**Finding the biaxial strain in the (0001) plane that gives Ge (P6_3/mmc) the wanted volume per atom**

The task is to find the biaxial strain in the (0001) plane at which the volume per atom of Ge (P6_3/mmc) reaches 24.569 Å³, within 0.050 Å³. We answer this with PBE calculations in GPAW 26.7.0. Runs can only be done at the following settings: 0, +0.75, +1.5 and +2.25 %.

Starting at 0 %, we obtain 23.971 Å³.

It helps to remember that stretching a crystal usually gives it more volume. Our value is too low, so +0.75 % is the next setting on the right side, and it gives 24.267 Å³.

A straight line through the last two runs reaches the target at about +1.52 %. The nearest setting available is +1.5 %, which gives 24.578 Å³.

That falls within the tolerance, so the search is finished.